On the biaxial strain in the (0001) plane at which NiPd (R-3m) attains a set mean nearest-neighbour distance

The biaxial strain in the (0001) plane is to be found at which NiPd (R-3m) has a mean nearest-neighbour distance of 2.5566 Å, within 0.0006 Å. Calculations are done with LDA in VASP. Only the settings -2, -1, 0, +1 and +2 % can be used for runs.

The search begins at −1 %, which gives 2.5665 Å. Too high. Since one run does not show which way to go, 0 % is tried next and gives 2.5620 Å.

A linear estimate from the last two runs puts the target near +1.2 %. The closest setting available is +1 %, which gives 2.5583 Å. Not far enough yet. Continuing in the same direction, the run at +2 % gives 2.5551 Å. No setting meets the target. The results for the neighbouring settings +1 % and +2 % bracket 2.5566 Å, yet both fall outside the tolerance. +2 % comes closest, at 2.5551 Å. A straight line between the two results reaches the target near +1.5 %.

The table below lists the runs described above, in the sequence in which they were performed.

| strain (%) | mean nearest-neighbour distance (Å) |
|---|---|
| −1 | 2.5665 |
| 0 | 2.5620 |
| 1 | 2.5583 |
| 2 | 2.5551 |